Search over share of S replaced by Se for a target longitudinal speed of sound of CdS (zinc blende)

Calculations with PET-OMAD-S in UPET were used to find the share of S replaced by Se giving CdS (zinc blende) a longitudinal speed of sound of 3.93 km/s, within 0.03 km/s. No runs were possible between or beyond the listed settings, which were 0, 25, 50, 75 and 100 %.

A first run at 50 % gave 3.77 km/s.

Too low so far. One run alone could not show the direction, and a second was made at 0 %, with 4.12 km/s.

The last two runs, joined by a straight line, met the target near 27 %. The next run used 25 %, as near as was available, and gave 3.93 km/s.

That met the target of 3.93 km/s within the tolerance, so the search stopped.